## Screening of crystals that contain iron for a target net spin moment per atom

Calculations with LDA in SIESTA 5.4.2 were run one candidate at a time to find which of 12 crystals that contain iron gives a net spin moment per atom of 2.1 μB within 0.1 μB. The crystal structures had been relaxed with PBEsol beforehand. Previously calculated densities of states near the Fermi level of the candidates are listed below.

```
candidate   structure  DOS within 0.2 eV of the Fermi level (states/eV per atom)
FeNi2Pt          Pmmm                                                      1.109
Sr2FeCoO6       Fm-3m                                                      0.420
CrFe4            C2/m                                                      0.966
Mn3Fe3Si2       P-6m2                                                      1.193
FePtB            Ima2                                                      0.767
FeCu2SnSe4      I-42m                                                      0.470
FeCoB2           Amm2                                                      0.665
Fe2Ni2Ru         R-3m                                                      1.213
Fe4Ni3           I4mm                                                      0.873
MnFePd5Pt        Pmmm                                                      0.728
MnFeMo4B4        P4/m                                                      0.536
Fe3Co2           Fmmm                                                      1.321
```

Earlier results for crystals that contain iron showed that those with a higher density of states near the Fermi level mostly had a larger net spin moment per atom. This trend was used to choose the next candidate.

The initial candidate, FeCoB2, yielded a net spin moment per atom of 0.2 μB. To bring the value up, a higher density of states near the Fermi level was needed. Fe2Ni2Ru, at 1.213 states/eV per atom, was calculated and returned 1.0 μB. The value was below the target. Fe3Co2 followed, with a higher density of states near the Fermi level of 1.321 states/eV per atom, and yielded 2.1 μB. This crystal satisfied the criterion, and the search was closed.